The aim is to find the pressure at which Pt (fcc) has a density of states near the Fermi level of 1.766 states/eV per atom, to within 0.007 states/eV per atom. I use PBE in FLEUR. The geometries come from an earlier relaxation with r2SCAN. The settings I can compute are limited to 0, 4, 8 and 16 GPa.

Starting at 4 GPa, I get 1.796 states/eV per atom. This is too high. A single run does not tell me the direction, so I add a run at 8 GPa and get 1.762 states/eV per atom. This meets the target within the tolerance, which ends the search after two runs.